Using LDA in Quantum ESPRESSO 7.5, we searched for the biaxial strain in the (001) plane at which the minimum direct gap of ScInN2 (C2/m) equalled 2.146 eV within 0.008 eV. Only 0, +0.75, +1.5 and +2.25 % were open to calculation, so the answer had to be chosen from among these values.

The first run, at +0.75 %, gave 2.298 eV. Too high, but one run alone did not reveal which way to move. A run at +1.5 % followed and gave 2.235 eV.

Drawing a straight line through the last two results, we estimated the target at about +2.56 %. We ran at +2.25 %, the nearest available setting, and obtained 2.151 eV. This was within the tolerance of the target, and the search ended after three runs.